The target is a band gap of 1.486 eV, with a tolerance of 0.060 eV, and the candidates are 12 crystals that contain selenium. Their band gap is calculated individually with PBEsol+D3(BJ) in GPAW. Before these calculations, the structures were relaxed with r2SCAN.

For all candidates the mean atomic mass is available in advance. It is listed below.

\begin{tabular}{lr}
\hline
candidate & mean atomic mass (u) \\
\hline
Cu2HgSiTeSeS2 (Cm) & 78 \\
Zn6Te2Se3S (P3m1) & 76 \\
Cu2SiSe3 (Cc) & 65 \\
Zn6SeS5 (P3m1) & 53 \\
Cd2TeSe (P4/nmm) & 108 \\
Zn5HgSe6 (Pm) & 83 \\
Ag6SbPSe6 (R3) & 91 \\
CdHgTeSe (Pmm2) & 130 \\
Zn2CdHg5Se4S4 (Amm2) & 106 \\
Se2C (C222\_1) & 57 \\
Zn2SeS (P6\_3mc) & 60 \\
Zn2SeS (I-42d) & 60 \\
\hline
\end{tabular}

For crystals that contain selenium, previous calculations indicate that the band gap is mostly smaller where the mean atomic mass is higher. The candidates are selected on this basis. For Zn2SeS (P6_3mc), the first candidate, the calculation gives 1.393 eV. Being below the target, the result points to a crystal with a lower mean atomic mass. For Se2C, with 57 u, the calculation gives 0.802 eV. The rule of thumb fails for Se2C, whose result moved away from the target. Factors other than the mean atomic mass evidently contribute, and further candidates are examined. Being below the target, the result points to a crystal with a lower mean atomic mass. For Zn6SeS5, with 53 u, the calculation gives 1.494 eV. With this result the search among the crystals is complete, after three runs.